This memo reports a search for the biaxial strain in the (100) plane at which HfSiSe (P4/nmm) has a volume per atom of 18.94 Å³, to within 0.04 Å³. All runs use PET-OMat-S in UPET 0.3.1. Only the following settings can be checked: -1, 0, +1 and +2 %.

At 0 %, the starting point, the result is 18.38 Å³. Current result: too low. It is known that stretching a crystal usually gives it more volume. That points to +1 %, which gives 18.68 Å³. From the last two points, a linear estimate places the target at about +1.9 %. The run at +2 %, the closest setting, returns 18.95 Å³. Since this is within tolerance, the search ends after three runs.